## Tuning the strain normal to the plane of Nb3Al2Mo3 (R32) by biaxial strain in the (0001) plane

I want the biaxial strain in the (0001) plane at which the strain normal to the plane of Nb3Al2Mo3 (R32) reaches −1.1 %, within 0.2 %. I calculate it with PBE in CP2K. My choice is limited to -2, -1, +1 and +2 %.

At −2 % the result is 2.0 %. So far the result is too high. I know that a crystal that is stretched in a plane usually gets thinner across it. That points to −1 %, and there I got 1.0 %. From a straight line through the last two runs: about +1.1 %. Next run at +1 %, the closest I can use. Result: −1.0 %. This is close enough to −1.1 %. The search ends after three runs.